Which of these 16 point defects in crystals that contain nitrogen reaches a maximum gap near the Fermi level of 4.1 eV? A miss of up to 0.1 eV is allowed. We compute the maximum gap near the Fermi level of one candidate after another, using PBEsol in VASP. We start from known values. Earlier calculations give the change in volume per atom listed here for each candidate.

```json
[
  {"candidate": "MgTiIn2N4", "crystal structure": "P-6m2", "defect": "Cd-doped, cell of 32 atoms", "change in volume (%)": 0.4},
  {"candidate": "NaNO2", "crystal structure": "Imm2", "defect": "Zr-doped, cell of 32 atoms", "change in volume (%)": -4.8},
  {"candidate": "Ge2SiN4", "crystal structure": "Imma", "defect": "Ga-doped, cell of 28 atoms", "change in volume (%)": 2.0},
  {"candidate": "NaNO3", "crystal structure": "R-3c", "defect": "12.5% Si", "change in volume (%)": 2.5},
  {"candidate": "YScAl4N6", "crystal structure": "Cm", "defect": "C-doped, cell of 36 atoms", "change in volume (%)": 0.9},
  {"candidate": "Y3Sc2InN6", "crystal structure": "Pmm2", "defect": "8.33% O", "change in volume (%)": -0.6},
  {"candidate": "Sc3In2N5", "crystal structure": "C2/m", "defect": "Ca-doped, cell of 30 atoms", "change in volume (%)": 1.5},
  {"candidate": "NaCNO", "crystal structure": "R3m", "defect": "P-doped, cell of 32 atoms", "change in volume (%)": 5.9},
  {"candidate": "GaAlN2", "crystal structure": "P3m1", "defect": "6.25% O", "change in volume (%)": 1.1},
  {"candidate": "Mg2SiGeN4", "crystal structure": "Pc", "defect": "S-doped, cell of 32 atoms", "change in volume (%)": 5.2},
  {"candidate": "Hf3Ge3N8", "crystal structure": "R3", "defect": "C-doped, cell of 28 atoms", "change in volume (%)": 1.4},
  {"candidate": "ScN", "crystal structure": "P6_3/mmc", "defect": "Ga-doped, cell of 32 atoms", "change in volume (%)": -1.0},
  {"candidate": "AlBN2", "crystal structure": "P3m1", "defect": "Be-doped, cell of 36 atoms", "change in volume (%)": 1.3},
  {"candidate": "BN", "crystal structure": "wurtzite", "defect": "Hg-doped, cell of 36 atoms", "change in volume (%)": 8.0},
  {"candidate": "Si3Ge2SnN8", "crystal structure": "Pm", "defect": "Al-doped, cell of 28 atoms", "change in volume (%)": 0.4},
  {"candidate": "LiZnN", "crystal structure": "half-Heusler", "defect": "Hg-doped, cell of 48 atoms", "change in volume (%)": 4.6}
]
```

Earlier results for point defects in crystals that contain nitrogen show a pattern. Those with a larger change in volume per atom mostly have a larger maximum gap near the Fermi level. This guides our choice.

1. Start with P-doped NaCNO. The calculated maximum gap near the Fermi level is 3.3 eV.
2. A larger change in volume per atom should bring the value up. So we try Hg-doped BN, at 8.0 %. The result is 4.1 eV.

That matches 4.1 eV. The search ends after two runs.